At what pressure does the volume per atom of TiH2 (I4/mmm) reach 6.956 Å³, within 0.020 Å³? Calculations with r2SCAN+rVV10 in VASP are used to answer this. Calculations are available only at 0, 3, 6, 9 and 12 GPa.

The first run, at 0 GPa, gives 7.078 Å³. Given that pressure lowers the volume per atom and that the present value is too high, the next run uses 3 GPa. Its result is 6.943 Å³. This run is within the tolerance, and the search concludes after two runs.